Finding the strain along [010] under uniaxial stress that gives SiGe2SnO8 (Cmmm) a chosen minimum direct gap

Calculations with mBJ, run in VASP 6.6.1, can tell us at which strain along [010] under uniaxial stress the minimum direct gap of SiGe2SnO8 (Cmmm) comes to 3.545 eV, within a tolerance of 0.008 eV. The crystal structures used here had been relaxed beforehand with a different method, r2SCAN. Only the following settings can be computed: -1.6, -0.8, 0, +0.8 and +1.6 %.

Starting at 0 %, the calculation returns 3.621 eV.

The value is above the target, but from one run we cannot yet tell which way the setting should change. A second run at +1.6 % gives 3.545 eV.

This is close enough to the target of 3.545 eV, so the search stops after two runs.